This section looks for the biaxial strain in the (001) plane at which the Drude plasma energy of TiAg (P4/nmm) comes to 4.166 eV (to within 0.020 eV). The calculations use PBEsol in the unnamed plane-wave code. Runs are possible at -1.5, 0, +1.5 and +3 % and at no other settings.

We begin at 0 %, which gives 4.356 eV. The value is too high. A single run cannot tell us in which direction to move, so we try +3 % next, which gives 4.033 eV. A straight line through the last two runs reaches the target at about +1.8 %. The nearest available setting is +1.5 %, which gives 4.175 eV. That is close enough to the target to count, and the search ends here.

The table below lists every run described above, in the order in which it was carried out.

| strain (%) | Drude plasma energy (eV) |
|---|---|
| 0 | 4.356 |
| 3 | 4.033 |
| 1.5 | 4.175 |